### Searching crystals that contain magnesium for a chosen product of resistivity and mean free path

Here the task was to find, among 10 crystals that contain magnesium, a crystal with a product of resistivity and mean free path of 11.23 ×10⁻¹⁶ Ω m² (tolerance 0.10 ×10⁻¹⁶ Ω m²). We worked through them one by one with PBEsol calculations in VASP 6.6.1. The table below gave the Fermi velocity for every candidate, taken from earlier calculations.

| candidate | structure | mean Fermi velocity (×10⁵ m/s) |
|---|---|---|
| MgCuSn | half-Heusler | 10.08 |
| MgIn | R-3m | 12.03 |
| MgPb | NiAs type | 8.31 |
| Mg2AlPd | F-43m | 10.38 |
| MgPd3 | I4/mmm | 2.81 |
| Li2MgTl | Heusler | 10.15 |
| Mg2AgAu | Heusler | 12.77 |
| MgNiBi | half-Heusler | 6.79 |
| MgCd | Pmma | 9.67 |
| MgAl | Fd-3m | 9.98 |

We relied on a trend from earlier results for crystals that contain magnesium: a higher Fermi velocity mostly came with a smaller product of resistivity and mean free path. The first candidate was MgPd3, and its product of resistivity and mean free path came out as 16.87 ×10⁻¹⁶ Ω m². It was too high, so we went for a crystal with a higher Fermi velocity. That was MgPb, at 8.31 ×10⁵ m/s, and it came out at 10.55 ×10⁻¹⁶ Ω m². Going by a straight line through the two latest results, we wanted a Fermi velocity near 7.72 ×10⁵ m/s. That pointed to MgNiBi, with 6.79 ×10⁵ m/s, which gave 11.30 ×10⁻¹⁶ Ω m². That result met the target, and we were done after three runs.